This search looked for a crystal among 12 crystals with the antifluorite structure whose maximum zone-centre phonon frequency without LO shift came to 147 cm⁻¹ within 9 cm⁻¹, calculating each candidate in turn with PBEsol in CP2K. The mean atomic mass was already known for every candidate, as listed below.

\begin{tabular}{lr}
\hline
candidate & mean atomic mass (u) \\
\hline
Ga2Pt & 112 \\
Al2Ni & 38 \\
In2Ge & 101 \\
Al2Pt & 83 \\
Al2Ir & 82 \\
Hf2Pd & 154 \\
Ir2P & 138 \\
Ru2P & 78 \\
In2Au & 142 \\
In2Pt & 142 \\
V2Co & 54 \\
Al2Pd & 53 \\
\hline
\end{tabular}

Among crystals with the antifluorite structure, a higher mean atomic mass had mostly gone with a lower maximum zone-centre phonon frequency without LO shift in earlier results, and the candidates were chosen accordingly.

The first candidate was Al2Pd, with a maximum zone-centre phonon frequency without LO shift of 283 cm⁻¹. This was too high, so a crystal with a higher mean atomic mass came next: Ga2Pt, with 112 u. It gave 190 cm⁻¹. Following a straight line through the two latest results, the target lay at a mean atomic mass of about 139 u. Ir2P, at 138 u, was the nearest of those left and gave 345 cm⁻¹. Contrary to the rule of thumb, Ir2P gave a result further from the target. The mean atomic mass evidently did not decide everything, and the search continued. Since the value was above the target, the search moved to a higher mean atomic mass with Hf2Pd, at 154 u, which gave 154 cm⁻¹. This crystal was the one sought, and no further candidates were examined.